## Finding the thickness of a film with (11-20) faces that gives AlN (P6_3/mmc) a set electron affinity

Find, with HSE06@PBE in GPAW, the thickness of a film with (11-20) faces that gives AlN (P6_3/mmc) an electron affinity of 2.50 eV within 0.02 eV. Before these calculations, the structures were relaxed using PBEsol. Runs are possible only at 6.6, 9.9, 13.2 and 16.5 Å.

At 13.2 Å: 2.21 eV. This is too low. To find the direction, a second run at 9.9 Å gives 2.29 eV. Going on in the same direction, the run at 6.6 Å gives 2.50 eV. 6.6 Å meets the target with 2.50 eV. Total: three runs.

In order, the runs were as follows.

```
thickness (Å)	electron affinity (eV)
13.2	2.21
9.9	2.29
6.6	2.50
```